Bulk modulus search among crystals that contain silver

Which of 9 crystals that contain silver has a bulk modulus of 92.82 GPa within 2.00 GPa? Candidates calculated in turn with PBEsol using the unnamed plane-wave code.

Known values of formation energy from previous calculations, per candidate:

```
candidate     structure  formation energy (eV/atom)
Al3Ag            I4/mmm                        0.01
AlGaAg2S4          Aem2                       -0.59
MnAg          CsCl type                        0.42
CdAg2SiSe4        I-42m                       -0.32
Ag2HgGeSe2S2       Fmm2                       -0.20
AgAu             P4/mmm                       -0.06
Ag8Sn            I4/mmm                       -0.02
Al5Ag              P2/m                       -0.01
AgAuSn           I4/mmm                       -0.13
```

Earlier results for crystals that contain silver show that a higher formation energy mostly goes with a higher bulk modulus. This guides the choice of candidates here.

Began with AlGaAg2S4, which gives 68.89 GPa. To bring the result up, CdAg2SiSe4 is calculated next, with a higher formation energy of -0.32 eV/atom. It gives 58.32 GPa. Against the heuristic: CdAg2SiSe4 is further from the target. Formation energy is not all that counts. Continuing. To bring the result up, Al3Ag is calculated next, with a higher formation energy of 0.01 eV/atom. It gives 91.66 GPa. This is the crystal sought. Search closed.